The strain along [0001] under uniaxial stress at which the volume per atom of LaAl2Ge2 (P-3m1) reaches 22.055 Å³, within 0.010 Å³, is sought here by calculations with PBEsol in VASP 6.6.1. The settings considered here are restricted to -2, -1, 0, +1 and +2 %.

A first calculation at -1 % gives 21.934 Å³.

It is known that stretching a crystal usually gives it more volume. With the current value too low, the calculation was therefore repeated at +1 %, which yielded 22.051 Å³. With this value, the target of 22.055 Å³ is met within the tolerance, so the search was ended after two runs.